I am looking for a crystal among 8 sheets that contain boron whose ionisation energy is 5.374 eV, give or take 0.030 eV. Each candidate is calculated separately with LDA in Quantum ESPRESSO. For each candidate, the mean nearest-neighbour distance is known from earlier calculations:

| candidate | form | mean nearest-neighbour distance (Å) |
|---|---|---|
| BN | single layer | 1.438 |
| InB2N3 | single layer | 1.550 |
| AlBN2 | single layer | 1.526 |
| BSb | single layer | 2.121 |
| BAs | single layer | 1.934 |
| B2SbN | single layer | 1.638 |
| BP | 2 layers | 1.837 |
| B2AsN | single layer | 1.585 |

Earlier results for sheets that contain boron show that those with a larger mean nearest-neighbour distance mostly have a lower ionisation energy. This relation guides the choice among the candidates. Starting with InB2N3, I obtain an ionisation energy of 5.553 eV. That is too high, so the next candidate should have a larger mean nearest-neighbour distance. I chose B2SbN, whose mean nearest-neighbour distance is 1.638 Å. It gives 4.709 eV. From the last two runs, a straight line reaches the target at a mean nearest-neighbour distance of about 1.569 Å. I took B2AsN (1.585 Å), the nearest one left, and got 5.359 eV. This is the crystal I was looking for, so the search ends here.